**Screening crystals that contain aluminium for a target effective hole mass**

Among 14 crystals that contain aluminium, a crystal with an effective hole mass of 1.13 mₑ, within 0.10 mₑ, is sought. The candidates are calculated individually with TPSS in VASP. The geometries were not optimised in these runs but taken from relaxations performed with PBE. The minimum direct gap of each candidate is known from earlier calculations and is listed below.

```
candidate	minimum direct gap (eV)
Al3GaB2N6 (P3m1)	3.314
AlGaInAs3 (Imm2)	0.437
Al2Ga3As4P (R3m)	1.019
AlGa2InP4 (Cm)	1.597
Al2AsP (R3m)	2.331
LuYAl2O6 (P-3m1)	3.994
AlGa2InAs4 (Cm)	0.385
AlInCdO4 (R3m)	1.097
AlGaIn2P4 (R3m)	0.962
NaLiAl2O4 (Pc)	4.505
Al2InAs2P (Imm2)	1.530
AlIn3As2P2 (R3m)	0.472
Al3InB2N6 (P3m1)	0.892
ScAlGa2N4 (P4mm)	0.945
```

Earlier results for crystals that contain aluminium show that those with a larger minimum direct gap mostly also have a larger effective hole mass. This relation guides the choice of the next candidate.

AlGaIn2P4 is calculated first. Its effective hole mass is 0.21 mₑ. Being too low, the last result points to a larger minimum direct gap. Al2AsP, with 2.331 eV, is calculated next and gives 0.29 mₑ. The value lies below the target. Moving to a larger minimum direct gap, the next choice is Al3GaB2N6 (minimum direct gap: 3.314 eV), with the result 0.76 mₑ. A linear estimate places the target at a minimum direct gap of about 4.088 eV. The closest remaining choice, LuYAl2O6 with 3.994 eV, returns 1.17 mₑ. This candidate satisfies the target within the tolerance, which completes the search after four runs.